**Finding the biaxial strain in the (0001) plane that gives CoCu (P3m1) a target volume per atom**

We determine, through calculations with MEAM in LAMMPS 22 Jul 2025, the biaxial strain in the (0001) plane at which the volume per atom of CoCu (P3m1) equals 11.53 Å³ within 0.02 Å³. Runs were possible at -1.5, -0.75, 0, +0.75 and +1.5 % and at no other settings, which limits the question to these points.

The search opens with a run at −1.5 %, which gives 11.33 Å³. The value so far was too low. Because stretching a crystal usually gives it more volume, the next run used −0.75 %, which gave 11.43 Å³. The straight line through the two latest points crosses the target at about 0.00 %, and the nearest available setting, 0 %, yields 11.52 Å³. The value is therefore acceptable, and the search concludes after three runs in total.